Tuning the in-plane stress of SiSn (C2/c) by biaxial strain in the (001) plane

We searched for the biaxial strain in the (001) plane that brought the in-plane stress of SiSn (C2/c) to -0.43 GPa, to within 0.07 GPa, using MACE-MPA-0 calculations in MACE. Only a fixed set of settings was available for the simulations: -1, -0.5, +0.5 and +1 %.

At +0.5 %, the starting point, the result was 0.36 GPa.

The value so far was too high. Since more stretching needs more tensile stress, the next run used -0.5 %, which gave -0.38 GPa. This matched -0.43 GPa closely enough, and the search was complete.